In this protocol the biaxial strain in the (111) plane is varied until the mean nearest-neighbour distance of Co5CuS8 (F-43m), calculated with PET-OMat-S in UPET, matches 2.202 Å within 0.001 Å. Runs are available at -0.5, 0, +0.5 and +1 % and at no other setting.

The first run, at 0 %, gives 2.206 Å. As the current result is too high and stretching a crystal usually moves its atoms apart, the search continues on the side this indicates, with -0.5 %. That run gives 2.202 Å. The result therefore agrees with the target of 2.202 Å within the tolerance, and no further runs are needed.